Out of 8 crystals that contain tellurium, which one has an effective electron mass of 0.21 mₑ within 0.01 mₑ? Candidates are calculated one at a time with LDA in Quantum ESPRESSO to answer this. These calculations start from structures that had already been relaxed with PBEsol. From earlier calculations, the minimum direct gap of each candidate is already known:

```
candidate,structure,minimum direct gap (eV)
BeTeO4,I-4,2.926
CdTe,zinc blende,0.486
KLiTe,P4/nmm,2.348
Zn3Te2Se,I-4m2,0.909
Zn4Te3Se,Pm,0.687
MgTe,wurtzite,2.271
ZnCd3Te4,P-43m,0.604
NaSbTeSe,R3m,1.185
```

In earlier results for crystals that contain tellurium, those with a larger minimum direct gap have mostly had a larger effective electron mass as well, and this guides the choice here.

Zn4Te3Se was calculated first and gives an effective electron mass of 0.08 mₑ. That is too low, so the next candidate should have a minimum direct gap that is larger: NaSbTeSe, with 1.185 eV. It gives 0.14 mₑ. The value falls short, so the next choice is MgTe, whose minimum direct gap of 2.271 eV is larger. Its result is 0.16 mₑ. Being too low, this calls for a candidate with a minimum direct gap that is larger. KLiTe, at 2.348 eV, gives 0.23 mₑ. Unfortunately this one ends without a hit. Every result so far, read together with the rule that steered the search, points to a minimum direct gap between 2.271 eV and 2.348 eV, and none of the candidates we haven't tried yet lies in that range. For the record, KLiTe came closest to 0.21 mₑ with 0.23 mₑ.